# Matching a target minimum direct gap within films with (110) faces that contain nitrogen

Question: which of 10 films with (110) faces that contain nitrogen has a minimum direct gap of 1.46 eV, within 0.08 eV? The minimum direct gap is calculated with PBE in VASP, one candidate at a time. Earlier calculations give the mean nearest-neighbour distance of each candidate:

| candidate | crystal structure | film | mean nearest-neighbour distance (Å) |
|---|---|---|---|
| In2AsN(110) | – | 9 Å, N at the surface | 2.324 |
| LiCuSi4N6(110) | – | 9 Å, Cu at the surface | 1.746 |
| LaNO4(110) | I4_1/amd | 7.5 Å | 1.571 |
| Sc3In2N5(110) | I4/mmm | 9.2 Å | 2.224 |
| YN(110) | rock salt | 3.5 Å | 2.160 |
| LiAgSi4N6(110) | – | 9 Å, Ag at the surface | 1.776 |
| ScAlN2(110) | P4/mmm | 8.6 Å | 2.078 |
| GaN(110) | zinc blende | 8.0 Å | 1.922 |
| MgHfN2(110) | I-42d | 8.6 Å | 2.030 |
| Ca3BN3(110) | P4/mmm | 10.1 Å | 1.895 |

Earlier results for films with (110) faces that contain nitrogen show that a larger mean nearest-neighbour distance mostly goes with a smaller minimum direct gap, which guides the choice.

The first candidate, LaNO4(110), gives 3.05 eV. This is too high. The next candidate should have a larger mean nearest-neighbour distance. GaN(110), at 1.922 Å, gives 1.51 eV. That matches the target of 1.46 eV, so this is the crystal sought, found after two runs.